In this exercise, we search 10 crystals of four elements for one with a shear modulus of 17.4 GPa, to within 4.0 GPa. Each candidate is calculated separately with PET-OMat-S in UPET.

Earlier calculations give the volume per atom of each candidate, listed in the table below.

| candidate | structure | volume per atom (Å³) |
|---|---|---|
| Li4NiPdAs4 | C2/m | 17.7 |
| CoAgPdSn | Pm | 16.4 |
| Sc3AlInN5 | R3m | 11.2 |
| TiWSnTe6 | Cm | 29.1 |
| CoNiRu2Si8 | P4mm | 14.1 |
| Ga3InSbP3 | Pmm2 | 24.1 |
| TiTaNbSi6 | P2 | 14.6 |
| Ni2Cu3PtIr3 | P31m | 13.2 |
| CuAgPdSn | P2_1 | 16.7 |
| Hg2Sn2TeS3 | Pmmm | 25.3 |

Among crystals of four elements, earlier results show the shear modulus mostly falling as the volume per atom rises: a larger volume per atom usually means a lower shear modulus. This guides the search.

We start with Ga3InSbP3. Its shear modulus is 34.2 GPa.

We need a lower result, which points to a larger volume per atom. Hg2Sn2TeS3, with 25.3 Å³, gives 19.4 GPa.

That meets the target of 17.4 GPa within the tolerance, so this is the crystal we wanted.